### Screening crystals of four elements for a target mean nearest-neighbour distance

Which of 9 crystals of four elements has a mean nearest-neighbour distance of 2.96 Å, within 0.03 Å? I calculate the mean nearest-neighbour distance with PBEsol in VASP, one candidate at a time. The mean atomic mass of all candidates is known beforehand. It is given in the following table.

| candidate | structure | mean atomic mass (u) |
|---|---|---|
| Sr2ZrTiO6 | P4mm | 41.0 |
| Si2GeSnO8 | Imm2 | 31.3 |
| CsFeMo2O8 | P-3m1 | 42.4 |
| Lu4Ag2AuPt | R-3m | 163.5 |
| Sr2Zr2Ni3O8 | I4/mmm | 44.1 |
| HgPt10Si2Pb | Pmmm | 172.5 |
| LuInSi2O7 | C2 | 41.6 |
| AlIn2SbAs2 | Cm | 88.0 |
| SrCaPb2O6 | P4/mmm | 63.8 |

Among crystals of four elements, a higher mean atomic mass has mostly gone with a larger mean nearest-neighbour distance in earlier results, and this guides my choice.

The search begins with AlIn2SbAs2. Its mean nearest-neighbour distance is 2.56 Å. The result is below the target. Next is Lu4Ag2AuPt, with a higher mean atomic mass of 163.5 u, which gives 2.95 Å. With this crystal the search is complete after two runs.